### Selecting from chlorine-doped crystals by substitution energy

Using PET-OMat-S+D3(BJ) in UPET, candidates from 11 chlorine-doped crystals are calculated one after another to find a substitution energy of 0.5 eV, within 0.1 eV.

Listed below is the distance to the site's neighbours of every candidate, as obtained in earlier calculations.

| candidate | crystal structure | defect | mean distance to neighbours (Å) |
|---|---|---|---|
| Mo4TeSeS6 | P3m1 | Cl-doped, cell of 36 atoms | 2.5082 |
| W3MoSe6S2 | P3m1 | Cl-doped, cell of 36 atoms | 2.5048 |
| W4Se3S5 | P3m1 | Cl-doped, cell of 36 atoms | 2.5219 |
| Bi3Te2Se | P3m1 | Cl-doped, cell of 36 atoms | 2.9707 |
| ZrHfS4 | P-3m1 | Cl-doped, cell of 24 atoms | 2.6635 |
| Hf2SeS3 | P3m1 | Cl-doped, cell of 24 atoms | 2.6529 |
| CdSe | zinc blende | Cl-doped, cell of 32 atoms | 2.8125 |
| ZnCdSeS | Pmm2 | Cl-doped, cell of 32 atoms | 2.7195 |
| Ga2TeSe | R3m | Cl-doped, −1.2% biaxial strain in the (0001) plane, cell of 28 atoms | 2.6335 |
| BiSb3Te5Se | R3m | Cl-doped, cell of 40 atoms | 2.9283 |
| HfS2 | CdI2 type | Cl-doped, cell of 27 atoms | 2.6661 |

The choice draws on earlier results for chlorine-doped crystals: those with a larger distance to the site's neighbours mostly show a lower substitution energy.

A first calculation, for Cl-doped Hf2SeS3, yields a substitution energy of -0.3 eV.

The value lies below the target, so the search turns to a smaller distance to the site's neighbours and takes Cl-doped W3MoSe6S2, at 2.5048 Å. This gives 0.5 eV.

Thus the crystal being looked for is found after two runs.